## Picking one of the crystals of space group I4_1/a that contain oxygen by its lattice parameter c

Among 8 crystals of space group I4_1/a that contain oxygen, we are looking for one whose lattice parameter c is 8.791 Å, to within 0.080 Å. Each candidate is calculated in turn with PBE+U in VASP.

The table below lists the mean atomic mass of each candidate, which is already known.

| candidate | mean atomic mass (u) |
|---|---|
| LuMn2O4 | 49.8 |
| V2ZnO4 | 33.0 |
| V2CdO4 | 39.8 |
| Ho2Cr2O7 | 49.6 |
| V2HgO4 | 52.4 |
| BiVO4 | 54.0 |
| La2V2O7 | 44.7 |
| ZnNi2O4 | 35.3 |

Earlier results for crystals of space group I4_1/a that contain oxygen show that those with a higher mean atomic mass mostly have a larger lattice parameter c as well. We use this to guide the choice among the candidates.

First up is Ho2Cr2O7. Its lattice parameter c is 10.014 Å. The result is above the target. We therefore move to a lower mean atomic mass and try V2CdO4 (39.8 u), which gives 8.725 Å. This is the crystal that meets the target, found after two runs.